## Search over biaxial strain in the (001) plane for a chosen volume per atom of NiCu3Ag2Sn2 (Amm2)

The aim was to find the biaxial strain in the (001) plane at which the volume per atom of NiCu3Ag2Sn2 (Amm2) reached 15.232 Å³, within 0.020 Å³. This was determined by calculations with PBEsol in VASP. Only the settings -2, -1, 0, +1 and +2 % were open to calculation.

The first run, at 0 %, gave 15.116 Å³.
The value so far was too low. Since stretching a crystal usually gives it more volume, the next run used +1 %, which gave 15.219 Å³.
This was within the tolerance, and the search ended.